This section looks at the uniaxial stress of ZrTa2 (I4/mmm). We look for the strain along [001] under uniaxial stress where it equals −1.708 GPa, within 0.100 GPa. All runs use PET-MAD-S 1.6 in UPET. The runs are limited to -3, -1.5, +1.5 and +3 %.

The first result, at +1.5 %, is 0.560 GPa.

It is known that more stretching needs more tensile stress. The current value is too high, so the next setting was −3 %. This run gave −1.749 GPa.

This is within the tolerance of the target, so the search ends.

An interpolation between the runs puts the exact value of −1.708 GPa at about −2.92 %.